Crystals that contain selenium: selection of a candidate by mean nearest-neighbour distance

Among 10 crystals that contain selenium, one with a mean nearest-neighbour distance within 0.02 Å of 2.36 Å is sought. Calculations are performed with PBEsol in VASP 6.6.1 for a single candidate at a time.

The following table gives the known mean atomic mass for every candidate.

```
candidate,structure,mean atomic mass (u)
Pt2TeSe,P4/mmm,149.18
Zn2Cd4Te3Se3,P3m1,100.01
V2SeS,C2/m,53.23
Se2C,Ima2,56.65
Mg4CdTe4Se,R-3m,79.90
Mg3Hg3Se5S,P31m,91.80
Mg7SeS6,Imm2,31.53
Ag4TeSe5,I4/m,95.39
La4Cu2AgAuSe8,P2,101.21
GaIn3Te3Se,Immm,109.49
```

Among crystals that contain selenium, a higher mean atomic mass has in earlier results mostly gone with a larger mean nearest-neighbour distance, and the selection is guided accordingly.

The search begins with Ag4TeSe5, which gives 2.72 Å.

As the result exceeds the target, the next candidate should have a lower mean atomic mass. V2SeS, at 53.23 u, is chosen and yields 2.36 Å.

The target is met by V2SeS, whose calculated value is 2.36 Å.